Crystals that contain germanium: selection by minimum direct gap

This search covers 13 crystals that contain germanium. The target is a minimum direct gap of 3.6 eV, within 0.2 eV, calculated with PBE0@PBE in GPAW for one candidate at a time. Before these calculations, the structures were relaxed with PBEsol, which is not the method used here.

The mean atomic mass is already known for each candidate and is listed below.

```
candidate	mean atomic mass (u)
Si5GeN8 (R-3m)	23.2
Ge2CN4 (Aea2)	30.5
Si2GeC3 (I-4m2)	27.5
MgGeO3 (C2/c)	29.0
SiGeO4 (Pmn2_1)	27.5
Si4Ge5Sn (Cm)	59.4
GeC (P6_3mc)	42.3
SiGe (P-3m1)	50.4
Si2GeSnO8 (Pmmm)	31.3
GeSn3O8 (C2/m)	46.4
MgGeO3 (C2/m)	29.0
Ge3Sn3N8 (R3)	49.0
Zr2SiGeO8 (I-4)	34.3
```

Previous calculations on crystals that contain germanium show a tendency for the minimum direct gap to be smaller when the mean atomic mass is higher, and this informs the selection.

The calculation for Ge3Sn3N8, the first candidate, gives a minimum direct gap of 2.5 eV. The value lies below the target. The next candidate has a lower mean atomic mass: GeC, at 42.3 u, which gives 4.9 eV. A linear estimate places the target at a mean atomic mass of about 45.9 u. Among the remaining candidates, GeSn3O8 is nearest with 46.4 u, and its result is 3.4 eV. With the target at 3.6 eV, this result is close enough, and the search concludes with this crystal.